Locating the biaxial strain in the (010) plane at which KTiTeO (Pmm2) attains a target Fermi velocity

Objective: the biaxial strain in the (010) plane at which KTiTeO (Pmm2) has a Fermi velocity of 1.921 ×10⁵ m/s, to within 0.006 ×10⁵ m/s. Method: PBE as implemented in GPAW. Calculations are available only at the following settings: -2, -1, 0, +1 and +2 %.

An initial run at 0 % gives 1.871 ×10⁵ m/s.

Since the value is too low and its dependence on the setting is unknown, a second point at -1 % is calculated: 1.906 ×10⁵ m/s.

The change was in the right direction but insufficient. Continuing to -2 % gives 1.934 ×10⁵ m/s.

No available setting reproduces 1.921 ×10⁵ m/s within the tolerance. The results for -2 % and -1 %, which are neighbours, lie on either side of it. Of the two, -2 % is closer, at 1.934 ×10⁵ m/s. A linear estimate between them gives about -1.5 %.

The table below lists every run in the sequence in which it was carried out.

| strain (%) | mean Fermi velocity (×10⁵ m/s) |
|---|---|
| 0 | 1.871 |
| -1 | 1.906 |
| -2 | 1.934 |